Matching a wanted density within crystals that contain copper

Among 11 crystals that contain copper, we look for one with a density of 5.414 g/cm³, within 0.200 g/cm³. Each candidate is calculated in turn with r2SCAN in VASP.

The table below gives the known mean atomic mass of every candidate.

```
candidate           mean atomic mass (u)
Al8Ni5Cu2Ir (Cmmm)                 51.79
Al3GaCu4O8 (C2/m)                  33.30
Cu3Ag3Sn2 (R3m)                    93.96
Fe2NiCu4Pt (Amm2)                  77.46
Mg2CuGe (F-43m)                    46.20
TlCu2Br3 (Cmcm)                    95.20
Cr2CuS4 (spinel)                   42.25
Zn2NiCuS8 (P-1)                    42.46
SrCu3O4 (P4/mmm)                   42.78
VCuBr2F (P2/m)                     58.66
In2Cu3Ge (Amm2)                    82.15
```

Earlier results for crystals that contain copper show that those with a higher mean atomic mass mostly have a higher density. This guides the choice among the candidates.

First comes In2Cu3Ge, whose density is 8.226 g/cm³. To lower the result, we choose Al8Ni5Cu2Ir, whose mean atomic mass of 51.79 u is lower. The calculation gives 7.014 g/cm³. The last value is too high. A lower mean atomic mass points to Al3GaCu4O8, at 33.30 u, which gives 5.437 g/cm³. That settles the search: this crystal is the one wanted.